## Reaching a wanted density in Rb6BiAs (P4/mmm): a scan of the pressure

The question here is which pressure brings the density of Rb6BiAs (P4/mmm) to 3.77 g/cm³ within 0.07 g/cm³. It is answered with PBE calculations in Quantum ESPRESSO 7.5. The choice is limited to 0, 1.5, 3, 4.5 and 6 GPa, because runs were possible only at these settings.

At 4.5 GPa, the first calculation gives 4.84 g/cm³.

Up to this point the value was too high. It is known that pressure raises the density, so the search moved to 1.5 GPa and obtained 4.22 g/cm³.

A linear estimate from the last two runs puts the target at about -0.7 GPa, so the next run is at 0 GPa, the nearest setting available. It gives 3.77 g/cm³.

The result lies close enough to 3.77 g/cm³ to count as a match, and the search stopped here.